Which of 12 crystals of space group R3m that contain sulfur has a minimum direct gap of 2.66 eV, to within 0.08 eV? To answer this, the minimum direct gap is calculated for one candidate at a time, with PW91 in SIESTA. The candidates, with their known mean atomic mass, are listed in the following table.

| candidate | mean atomic mass (u) |
|---|---|
| Mg4CdS5 | 37 |
| Mg5SeS4 | 33 |
| Cd5SeS4 | 77 |
| Mg2SeS | 40 |
| Be4CdS5 | 31 |
| MgZn4S5 | 45 |
| Mg5Zn3S8 | 36 |
| Cd2SeS | 84 |
| Cd4Se3S | 90 |
| CdZnS2 | 60 |
| Cd4HgS5 | 81 |
| Cd7SeS6 | 76 |

The choice is guided by earlier results for crystals of space group R3m that contain sulfur, in which those with a higher mean atomic mass mostly have a smaller minimum direct gap. The search begins with Cd4Se3S, for which the calculation gives 0.62 eV. As the result lies below the target, the next choice is Mg5SeS4, with a lower mean atomic mass of 33 u. It gives 2.71 eV. This crystal is therefore the one we were looking for, and no further candidates need checking.